The target is a volume per atom of 16.41 Å³ for Si2GeC (R3m), within 0.06 Å³. To find the biaxial strain in the (0001) plane that gives it, runs with PET-OMat-S in UPET were made. Runs are restricted to 0, +1.5, +3 and +4.5 %, and no intermediate settings can be computed.

The first run, at 0 %, gives 16.07 Å³. So far the value is too low. Since stretching a crystal usually gives it more volume, the next setting lies on the side that corrects this, and +3 % gives 16.84 Å³. A straight line through the last two runs reaches the target at about +1.3 %. The nearest available setting is +1.5 %, which gives 16.44 Å³. The target of 16.41 Å³ is met within the tolerance, and no further runs are needed.